**Which of the crystals of three elements has the wanted effective electron mass**

Here's a search through 10 crystals of three elements for an effective electron mass of 0.414 mₑ (tolerance 0.020 mₑ). Each effective electron mass is a PBEsol calculation in VASP 6.6.1, done one candidate at a time. For each candidate, the minimum direct gap is already available from earlier calculations:

```
candidate  structure  minimum direct gap (eV)
Mg4AsI5        P-62m                    1.281
Sc3BN4        P2_1/m                    0.434
Si5SnC6           Cm                    1.158
CaZrO3          P4mm                    3.752
CsAlSe2        Fd-3m                    0.570
GaIn3O6          R32                    1.427
TlPO3        P-42_1c                    3.400
Y2Se2O          Pnma                    1.578
Zr2GeO6         C222                    4.708
Ba3WO6         Fm-3m                    2.714
```

The earlier results for crystals of three elements point to a trend: a larger minimum direct gap mostly goes along with a larger effective electron mass. That's what guides the choice here.

TlPO3 comes first, at 0.569 mₑ. That's too high, so next is a crystal with a smaller minimum direct gap: Ba3WO6, at 2.714 eV. It gives 0.652 mₑ. Ba3WO6 went in the opposite direction to what the minimum direct gap suggested, so the minimum direct gap is only a rough guide. Since the result is above the target, I picked a crystal with a smaller minimum direct gap, Si5SnC6 with 1.158 eV, and got 0.299 mₑ. From the last two results, a linear estimate gives a minimum direct gap of about 1.665 eV. Of the remaining crystals, Y2Se2O is nearest with 1.578 eV. Its result is 0.420 mₑ. It's within the tolerance, so this is the one. Total: four runs.